### Screening of films that contain selenium for a set minimum direct gap

This search looks among 11 films that contain selenium for a minimum direct gap of 1.16 eV, within 0.06 eV, calculating one candidate at a time with LDA in CP2K.

Earlier calculations give the mean nearest-neighbour distance for each candidate, as listed below.

\begin{tabular}{lrrr}
\hline
candidate & crystal structure & film & mean nearest-neighbour distance (Å) \\
\hline
ZnCdSe2(11-20) & P3m1 & 4.1 Å & 2.403 \\
Sn2SeS(100) & Pmn2\_1 & 8.2 Å & 2.592 \\
Cd2TeSe(11-20) & R3m & 4.5 Å & 2.605 \\
PbSe(001) & – & 9 Å, Pb at the surface & 2.902 \\
Cd2HgTe2Se(11-20) & P3m1 & 9.0 Å & 2.676 \\
CdPbSeS(11-20) & R3m & 8.0 Å & 2.590 \\
SnPbTeSe(11-20) & R3m & 6.6 Å & 2.755 \\
GaAgSe2(110) & I-42d & 8.4 Å & 2.411 \\
ZnCd4Se2S3(100) & Imm2 & 4.1 Å & 2.388 \\
Cd3Se2S(10-10) & – & 11 Å, S at the surface & 2.525 \\
Zn2SeS(11-20) & R3m & 5.8 Å & 2.284 \\
\hline
\end{tabular}

Guiding the choice here is a trend from earlier results for films that contain selenium, in which a larger mean nearest-neighbour distance mostly comes with a smaller minimum direct gap. The search begins with PbSe(001), which gives 0.73 eV. Since the result is too low, SnPbTeSe(11-20) is chosen for its smaller mean nearest-neighbour distance (2.755 Å). It gives 0.54 eV. Against the rule of thumb, SnPbTeSe(11-20) lies further from the target, which shows that mean nearest-neighbour distance alone does not decide. The search continues. Sn2SeS(100) follows, as its mean nearest-neighbour distance of 2.592 Å is smaller and the last result was too low. The result is 0.89 eV. From a linear estimate through the last two results, the target lies near a mean nearest-neighbour distance of 2.466 Å. The closest remaining candidate is GaAgSe2(110), at 2.411 Å, giving 1.38 eV. A straight line through the last two results puts the target at a mean nearest-neighbour distance of about 2.492 Å. Of those left, Cd3Se2S(10-10) comes nearest (2.525 Å), and it gives 1.17 eV. With the target of 1.16 eV met within the tolerance, this crystal is the one that was looked for.